For Ti3AlN (Pm-3m), the task is to find the biaxial strain in the (001) plane at which the density equals 4.497 g/cm³ to within 0.004 g/cm³. The runs below are PBEsol calculations done in GPAW 26.7.0. The set of allowed settings is limited to -0.75, 0, +0.75 and +1.5 %.

A first calculation at +1.5 % yields 4.416 g/cm³. We know that stretching a crystal usually lowers its density. With the current value too low, this points to +0.75 % as the next setting, which gives 4.452 g/cm³. A straight line through the last two runs reaches the target at about -0.19 %. The nearest available setting is 0 %, which gives 4.475 g/cm³. From the last two runs, a linear estimate gives about -0.72 %. The run at -0.75 %, the nearest setting available, yields 4.496 g/cm³. With this result close enough to 4.497 g/cm³, the search ends after four runs.

The table below lists all the runs described above, in the order in which they were carried out.

```
strain (%)  density (g/cm³)
1.5                   4.416
0.75                  4.452
0                     4.475
-0.75                 4.496
```